### Tuning the density of states near the Fermi level of MgAu (CsCl type) by thickness of a film with (110) faces

Using VASP 6.6.1 with PBEsol, we searched for the thickness of a film with (110) faces that brought the density of states near the Fermi level of MgAu (CsCl type) to 0.324 states/eV per atom, within a tolerance of 0.005 states/eV per atom. Only the settings 6.9, 11.5, 16.1 and 20.8 Å were available for the calculations.

The search began at 20.8 Å, which gave 0.301 states/eV per atom. An extreme setting was used first, and its result was too low. This left settings on one side only. Of these, 11.5 Å was calculated next, with a result of 0.333 states/eV per atom.

The results at 11.5 Å and 20.8 Å bracketed the target. A run at 16.1 Å, within this interval, gave 0.321 states/eV per atom. The target of 0.324 states/eV per atom was thus met within the tolerance, and no further runs were made.